# Dependence of the density of CaSe (rock salt) on share of Se replaced by Te

This section determines the share of Se replaced by Te for which the density of CaSe (rock salt) is 4.050 g/cm³ within 0.030 g/cm³. All runs use PBEsol in Quantum ESPRESSO. Runs are available at 0, 25, 50, 75 and 100 % and at no intermediate or further settings.

The run at 75 % is the first and gives 4.336 g/cm³. The first value exceeds the target. To find which way to go, 50 % is tried next, which gives 4.201 g/cm³.

Drawing a straight line through the last two points puts the target near 22 %. The run at 25 %, the nearest available setting, gives 4.059 g/cm³. The result is within the tolerance, which ends the search. In total, three runs were needed.